# Share of Ti replaced by Hf needed for a chosen density in Ti3NiSi4 (Pm)

At which share of Ti replaced by Hf does the density of Ti3NiSi4 (Pm) reach 8.5 g/cm³, within 0.3 g/cm³? Calculations with r2SCAN in VASP are used to find out. The available settings are limited to 0, 33.3, 66.7 and 100 %.

First up is 33.3 %, giving 6.1 g/cm³. The result falls short of the target. To see which way to go, a second run at 0 % follows, giving 4.6 g/cm³. A linear estimate from the last two runs points to about 87 %. The closest setting we can use is 100 %, and it gives 9.1 g/cm³. Since the target falls between the results at 33.3 % and 100 %, we try 66.7 %, which lies in between. The result is 7.6 g/cm³. The target of 8.5 g/cm³ lies between what 66.7 % and 100 % give, and those two are neighbours, so no setting remains to try. Neither result is within tolerance. The best available is 100 % with 9.1 g/cm³, and linear interpolation suggests about 87 %.

All of the runs above appear in the following table, in order of execution.

| share replaced (%) | density (g/cm³) |
|---|---|
| 33.3 | 6.1 |
| 0 | 4.6 |
| 100 | 9.1 |
| 66.7 | 7.6 |